Sought: a crystal, out of 12 crystals of three elements, whose effective hole mass is within 0.060 mₑ of 1.505 mₑ. Method: r2SCAN. Program: VASP 6.6.1. One candidate per run.

Values of the band gap from earlier calculations are given for each candidate in the table below.

| candidate | structure | band gap (eV) |
|---|---|---|
| Sr2ZnAs2 | I4/mmm | 0.70 |
| Y5Al3N8 | C2/m | 1.42 |
| NaGeI3 | R3m | 1.24 |
| K3SbS4 | I-43m | 2.67 |
| Si4Ge5Sn | I-4m2 | 0.44 |
| CdSiSb2 | I-42d | 0.54 |
| MgCdS2 | P4/mmm | 0.71 |
| Li3Cu5O4 | C2 | 1.64 |
| Ca4GeN4 | P2_1/c | 1.83 |
| SrCa2N2 | P-3m1 | 2.09 |
| Y2Ge2O7 | C2/m | 4.70 |
| NbInC2 | P6_3mc | 0.61 |

The selection uses a trend seen in earlier results for crystals of three elements: a larger band gap mostly comes with a larger effective hole mass.

First, MgCdS2 is calculated, giving 0.403 mₑ. The result is too low. K3SbS4, with a larger band gap of 2.67 eV, follows and gives 1.570 mₑ. A straight line through the previous two results gives a band gap of about 2.56 eV for the target. Next is SrCa2N2 (2.09 eV), the nearest remaining, with 1.467 mₑ. This is within the tolerance of the target, so this crystal is the one sought.